# Which of the films with (110) faces that contain platinum has the wanted net spin moment per atom

Find which of 10 films with (110) faces that contain platinum has a net spin moment per atom within 0.050 μB of 1.732 μB. Each candidate is calculated in turn, using PBE in VASP 6.6.1. Before these calculations, the structures were relaxed with PBEsol.

Earlier calculations give the density of states near the Fermi level of each candidate, listed below.

\begin{tabular}{lrrr}
\hline
candidate & crystal structure & film & DOS within 0.2 eV of the Fermi level (states/eV per atom) \\
\hline
MnPtAs(110) & half-Heusler & 10.5 Å & 0.385 \\
Fe3Co5Pt2(110) & – & 10 Å, Pt at the surface & 0.890 \\
AlCoPtIr(110) & – & 8 Å, Pt at the surface & 1.165 \\
CoPt(110) & P4/mmm & 9.4 Å & 1.373 \\
Fe2PdPt(110) & Pmmm & 6.5 Å & 0.864 \\
FePt(110) & P4/mmm & 9.5 Å & 0.876 \\
Ti3Au2Pt(110) & – & 7 Å, Pt at the surface & 1.115 \\
CoNiPt2(110) & Pmmm & 4.3 Å & 1.530 \\
MnCo2Ni2Pt2W(110) & – & 8 Å, W at the surface & 1.133 \\
MnCoNiPt(110) & – & 8 Å, Mn at the surface & 1.081 \\
\hline
\end{tabular}

In earlier results for films with (110) faces that contain platinum, the density of states near the Fermi level and net spin moment per atom mostly move in opposite directions, a higher density of states near the Fermi level going with a smaller net spin moment per atom. This shapes the choice. Candidate 1 is MnCoNiPt(110), with a net spin moment per atom of 1.596 μB. The value is too low. Moving to a lower density of states near the Fermi level, Fe3Co5Pt2(110) (0.890 states/eV per atom) gives 1.743 μB. That matches the target within the tolerance, and the search is complete after two runs.